Which of 15 crystals of space group P4mm that contain lead comes to a maximum zone-centre phonon frequency without LO shift of 162.97 cm⁻¹, within 30.00 cm⁻¹, was determined through successive MACE-MPA-0 calculations in MACE 0.3.16, one candidate per run.

Values of the mean nearest-neighbour distance from earlier calculations are available for all candidates and are given in the table.

```
candidate,mean nearest-neighbour distance (Å)
ZrHfPb2O6,2.153
Ti2SnPb3O9,2.037
ZrTi2Pb3O9,2.041
SrTiRuPbO6,2.130
CaHfPb2O6,2.169
ZrSnPb2O6,2.157
HfTi2Pb3O9,2.037
Pb2TeSe,3.070
ZnPdRuPb,2.736
Mg2Pb3As3,2.990
HfNbPb2O6,2.116
TiNbPb2O6,2.053
HfRuPb2O6,2.140
ZrNbPb2O6,2.126
PbZrO3,2.160
```

Among crystals of space group P4mm that contain lead, a larger mean nearest-neighbour distance has in earlier results mostly gone with a lower maximum zone-centre phonon frequency without LO shift, which served as a guide in choosing the next candidate. Starting with PbZrO3, the calculation gives a maximum zone-centre phonon frequency without LO shift of 551.91 cm⁻¹. This is too high, so a crystal with a larger mean nearest-neighbour distance is taken next: ZnPdRuPb, with a mean nearest-neighbour distance of 2.736 Å. It gives 147.05 cm⁻¹. Its result meets the target of 162.97 cm⁻¹ within the tolerance, which identifies it as the crystal sought.